## Picking one of the crystals of three elements by its effective electron mass

Goal: find, among 11 crystals of three elements, one with an effective electron mass of 0.34 mₑ (±0.03 mₑ). Each candidate is calculated in turn with MS2 in GPAW 26.7.0. Relaxation was done separately, with PBE. Here are the candidates with their minimum direct gap, taken from earlier calculations:

| candidate | minimum direct gap (eV) |
|---|---|
| Na3ICl2 (P-3m1) | 3.590 |
| TiSiO4 (Cmmm) | 1.482 |
| GaIn3S6 (R3) | 0.838 |
| InCu7O4 (C2/m) | 0.639 |
| Y2MgTe4 (P-6m2) | 1.339 |
| SiGeO4 (I-4) | 5.085 |
| Ga4As3P (Amm2) | 0.913 |
| Zn2SeS (P3m1) | 1.731 |
| LiGaS2 (I-42d) | 3.340 |
| Ga8As7P (Pm) | 0.763 |
| SiCO4 (C2) | 6.725 |

The choice uses a trend from earlier results for crystals of three elements: where the minimum direct gap is larger, the effective electron mass is mostly larger too. Zn2SeS goes first and gives an effective electron mass of 0.15 mₑ. Too low. A larger minimum direct gap should help, so the next candidate is Na3ICl2, with a minimum direct gap of 3.590 eV. It gives 0.40 mₑ. Joining the last two results by a straight line, the target falls at a minimum direct gap of about 3.144 eV. Next is LiGaS2, at 3.340 eV: 0.38 mₑ. Short answer: no hit. If the results so far and the search rule hold, the wanted crystal should have its minimum direct gap between 1.731 eV and 3.340 eV, and the untried candidates all lie outside that range. Closest result: LiGaS2 with 0.38 mₑ.